This memo describes a search among 14 crystals that contain oxygen for one with a Young's modulus of 172 GPa, within 8 GPa. Candidates are calculated one by one with MACE-MPA-0+D3(BJ) in MACE. The candidates and their formation energy, as obtained in earlier calculations, are listed in the table below.

<table>
<tr><th>candidate</th><th>structure</th><th>formation energy (eV/atom)</th></tr>
<tr><td>La2SeO6</td><td>C2/c</td><td>−2.6407</td></tr>
<tr><td>TiSi2SnO8</td><td>C2</td><td>−2.6185</td></tr>
<tr><td>ZnCdGeO4</td><td>Pmma</td><td>−1.5548</td></tr>
<tr><td>LuAl3O6</td><td>Cm</td><td>−3.3275</td></tr>
<tr><td>SiGeSn2O8</td><td>I-4</td><td>−2.0591</td></tr>
<tr><td>Ti2SiGeN4O2</td><td>P1</td><td>−1.4849</td></tr>
<tr><td>HfO2</td><td>rutile</td><td>−3.7643</td></tr>
<tr><td>HfGeO4</td><td>Pc</td><td>−2.8047</td></tr>
<tr><td>NaAg3C2O6</td><td>P-3m1</td><td>−1.0880</td></tr>
<tr><td>TiO2</td><td>I4_1/amd</td><td>−3.2191</td></tr>
<tr><td>Ba3ZrSn2O9</td><td>Cmmm</td><td>−2.8021</td></tr>
<tr><td>MgSc2SiO6</td><td>P-6m2</td><td>−3.1437</td></tr>
<tr><td>TaPO4</td><td>Cmmm</td><td>−2.0907</td></tr>
<tr><td>ScInCu2O4</td><td>P-31m</td><td>−1.8653</td></tr>
</table>

Within crystals that contain oxygen, earlier results show a lower Young's modulus for most of those with a higher formation energy. This serves as a guide in choosing among the candidates.

For ScInCu2O4, the first candidate, the calculated Young's modulus is 94 GPa. The result lies below the target, so La2SeO6 is taken next because of its lower formation energy of −2.6407 eV/atom. It gives 108 GPa. With the result too low, a candidate with a lower formation energy is selected, namely LuAl3O6 at −3.3275 eV/atom. It yields 197 GPa. From a straight line through the previous two results, the target should lie at a formation energy of about −3.1346 eV/atom. The nearest remaining crystal, MgSc2SiO6 at −3.1437 eV/atom, gives 131 GPa. A linear estimate from the last two results places the target near a formation energy of −3.2579 eV/atom. The closest remaining candidate is TiO2, at −3.2191 eV/atom. Its result is 149 GPa. The results to date indicate that the sought crystal would have its formation energy in the range −3.3275 eV/atom to −3.2191 eV/atom. This follows from the rule that directed the search. Of the candidates still untried, none falls within this range. The best result obtained was 149 GPa, for TiO2.